The question for BP (zinc blende) is at which biaxial strain in the (001) plane its mean nearest-neighbour distance reaches 1.9711 Å, within 0.0020 Å. We answer it with PET-OMat-S calculations in UPET 0.3.1. We cannot choose the setting freely, because runs are possible only at 0, +0.75, +1.5 and +2.25 %.

Our first run is at 0 %. It gives 1.9684 Å.

As stretching a crystal usually moves its atoms apart, and the present value is too low, the search moves towards +1.5 %. With this setting we obtain 1.9837 Å.

Since the results at 0 % and +1.5 % bracket the target, we choose +0.75 %, which lies between them, and obtain 1.9760 Å.

At this point the target of 1.9711 Å is bracketed by the neighbouring settings 0 % and +0.75 %, yet both results still miss the tolerance. The closest result belongs to 0 %, namely 1.9684 Å. If we join the two results by a straight line, it crosses the target at about +0.27 %.